## On the biaxial strain in the (001) plane required for a prescribed density of BaSrZr2O6 (Cmcm)

Using LAMMPS at the rigid-ion Morse level, we search for the biaxial strain in the (001) plane at which the density of BaSrZr2O6 (Cmcm) equals 5.863 g/cm³ within 0.010 g/cm³. The available runs are restricted to settings of -1.6, -0.8, 0, +0.8 and +1.6 %.

At 0 %, the first result is 5.760 g/cm³. The value obtained so far is too low. Since stretching a crystal usually lowers its density, the next run used −0.8 %, which gave 5.832 g/cm³. The result approached the target without attaining it, and the next setting, −1.6 %, lies further on. It returns 5.902 g/cm³. Results for the neighbouring settings −1.6 % and −0.8 % lie on either side of the target of 5.863 g/cm³, and neither is within the tolerance. The best available setting is thus −0.8 %, which gives 5.832 g/cm³. Interpolating linearly between the two results yields an estimate of about −1.15 %.